The task is to find a crystal with a minimum direct gap of 1.4 eV, within 0.1 eV, among 11 crystals with the wurtzite structure. Calculations run one by one with PBE+D3 in SIESTA 5.4.2.

Earlier calculations give the volume per atom for every candidate. These values are listed here.

```json
[
  {"candidate": "BeSe", "volume per atom (Å³)": 17.2},
  {"candidate": "CuI", "volume per atom (Å³)": 28.0},
  {"candidate": "GaN", "volume per atom (Å³)": 11.7},
  {"candidate": "AlN", "volume per atom (Å³)": 10.5},
  {"candidate": "BeO", "volume per atom (Å³)": 6.9},
  {"candidate": "ZnO", "volume per atom (Å³)": 12.3},
  {"candidate": "CdS", "volume per atom (Å³)": 25.3},
  {"candidate": "BeTe", "volume per atom (Å³)": 22.3},
  {"candidate": "BP", "volume per atom (Å³)": 11.9},
  {"candidate": "ZnTe", "volume per atom (Å³)": 29.3},
  {"candidate": "ZnS", "volume per atom (Å³)": 19.9}
]
```

The search relies on earlier results for crystals with the wurtzite structure. In these, the minimum direct gap is mostly smaller where the volume per atom is larger.

BeO is calculated first. It gives 7.5 eV. Too high. So the next pick has a larger volume per atom. CuI, with 28.0 Å³, gives 1.6 eV. By a straight line through the last two points, the target lies at a volume per atom of about 28.7 Å³. The next pick is ZnTe (29.3 Å³), which gives 1.3 eV. Target met by ZnTe: 1.3 eV. Runs made: three runs.